## Which number of layers brings SnSe2 (CdI2 type) to the wanted ionisation energy?

Our target is an ionisation energy of 5.959 eV for SnSe2 (CdI2 type), within 0.008 eV. We vary the number of layers and calculate each setting with PBEsol+D3(BJ) in GPAW 26.7.0. We relax the crystal structures with PBE+D3(BJ) before these calculations. At present the workflow accepts just the settings 1, 2, 3 and 5 layers.

We begin with a run at 3 layers, which gives 5.930 eV.

We are below the target, but one result cannot show the direction. A second run at 1 layer gives 5.995 eV.

The target lies between the results at 1 layer and 3 layers, so we run 2 layers next, which lies between them. It gives 5.959 eV.

With 5.959 eV at 2 layers, we reach the target after three runs.

For reference, the table below gives each run described so far, in the order of execution.

| layers | ionisation energy (eV) |
|---|---|
| 3 | 5.930 |
| 1 | 5.995 |
| 2 | 5.959 |